In this example we want to find the biaxial strain in the (0001) plane at which the band gap of MgBr2 (CdI2 type) comes to 4.31 eV, within 0.01 eV. We answer this with calculations using PBE+D3(BJ) in VASP 6.6.1. Only -1, -0.5, 0, +0.5 and +1 % are available as settings for the runs, and any answer must be chosen from among them.

To get started, we calculate at 0 % and obtain 4.38 eV.
So far the result is too high. With only one point we do not know which way the setting should move, so a second run at +1 % follows, giving 4.24 eV.
A straight line through the last two runs reaches the target at about +0.50 %. The nearest setting available is +0.5 %, and it gives 4.31 eV.
That result is close enough to the target, 4.31 eV, and the search ends after three runs.